To identify a crystal with a minimum direct gap of 1.9 eV (tolerance 0.1 eV) among 15 crystals that contain chlorine, PBE+D3 calculations were run in Quantum ESPRESSO 7.5 for one candidate at a time. Prior to these calculations, the structures were relaxed with PBE+D3(BJ).

The table below lists the mean atomic mass, known in advance for each candidate.

```
candidate	structure	mean atomic mass (u)
CuBiSbCl	P3m1	107.4
AsPN2Cl4	Cm	34.5
Zn2BrCl3	P3m1	52.8
CdGeCl6	R3	49.7
AlCl3	C2/m	33.3
CdCl2	P-4m2	61.1
BiTeCl	P6_3mc	124.0
LiBiCl4	C2/m	59.6
CdCl2	fluorite	61.1
BiSCl	Pnma	92.2
CdCl2	R-3m	61.1
HgH4C4N2Cl2	C2/m	27.0
InAuCl4	R-3m	75.6
Mg2BrCl3	P3m1	39.1
InAuCl4	C2/m	75.6
```

Earlier results for crystals that contain chlorine had shown a tendency for those with a higher mean atomic mass to have a smaller minimum direct gap, and the search made use of this.

The search began with CdCl2 (R-3m), which gave 3.6 eV. The result was too high, so a crystal with a higher mean atomic mass was chosen next: BiSCl, with a mean atomic mass of 92.2 u. It gave 1.9 eV. This crystal met the requirement, and the search ended after two runs.